**Screening of crystals that contain tellurium for a given density**

Target: density of 5.610 g/cm³ (tolerance 0.200 g/cm³). Candidates: 12 crystals that contain tellurium. Method: PBEsol, VASP 6.6.1, one candidate per run.

Mean atomic mass of the candidates, known in advance:

```
candidate    structure  mean atomic mass (u)
KHgTe             C2/m                122.43
MgCdHgTe3         Imm2                120.02
ZnBeTeSe          Ima2                 70.24
Pb5Te4S           C2/m                157.85
PbTe           WC type                167.40
Pd4Sb4TeSe3         R3                106.44
GaAgTeS           Aem2                 84.31
Au3BiTe4          C2/m                163.79
NaLiTeSe          P3m1                 59.13
LaCeSb2Te2        P4mm                129.62
PtTe           WC type                161.34
HgGeTeS         P4/mmm                108.22
```

The choice of the next candidate follows a trend seen in earlier results for crystals that contain tellurium: a higher mean atomic mass mostly comes with a higher density. Candidate 1: HgGeTeS, result 7.581 g/cm³. Too high. Next candidate with a lower mean atomic mass: ZnBeTeSe (70.24 u), result 5.250 g/cm³. Fitting a straight line to the last two points gives a mean atomic mass of about 76.11 u. GaAgTeS, at 84.31 u, is the nearest match left. It yields 5.549 g/cm³. With 5.549 g/cm³, GaAgTeS meets the target of 5.610 g/cm³ after three runs.